Calculations with LAK in VASP 6.6.1 are used to find the pressure at which the mean nearest-neighbour distance of Rb2SnBr6 (Fm-3m) comes to 2.8700 Å, within 0.0040 Å. Only the settings 0, 1, 2, 3 and 4 GPa are available for runs.

The first run, at 2 GPa, gives 2.8510 Å. Here the value is too low, and pressure usually brings the atoms closer together. This points to 1 GPa as the next setting, which yields 2.8691 Å. The target, 2.8700 Å, is reached within the tolerance, so the search ends.